This search goes through 12 crystals that contain arsenic to find one with a band gap of 0.682 eV, within 0.050 eV. The band gap is calculated with AM05 in Elk, one candidate at a time. One detail to keep in mind is that the crystal structures were relaxed with PBEsol before these calculations were made.

The following table shows the mean atomic mass of each candidate, known in advance.

| candidate | structure | mean atomic mass (u) |
|---|---|---|
| In4AsP3 | I-42m | 78 |
| Al2SbAs | P-4m2 | 63 |
| In2AsP | P-4m2 | 84 |
| Sr2Ca2AsPBr2 | I4/mmm | 65 |
| ScTaAl2As2 | F222 | 72 |
| ScTaCd2As2 | F222 | 100 |
| ScTaGa2As2 | F222 | 86 |
| AlAs | wurtzite | 51 |
| MoSiAs | P4/nmm | 66 |
| LiZnAs | half-Heusler | 49 |
| Ga2AsP | P-4m2 | 61 |
| Al2AsP | P-4m2 | 40 |

Among crystals that contain arsenic, those with a higher mean atomic mass have mostly shown a smaller band gap in earlier results. That rule guides the choice here.

Starting with MoSiAs, the calculation yields 0.000 eV.

This is too low, so a crystal with a lower mean atomic mass is taken next: LiZnAs, with 49 u. It gives 0.729 eV.

This is the crystal we were looking for, so the search is finished.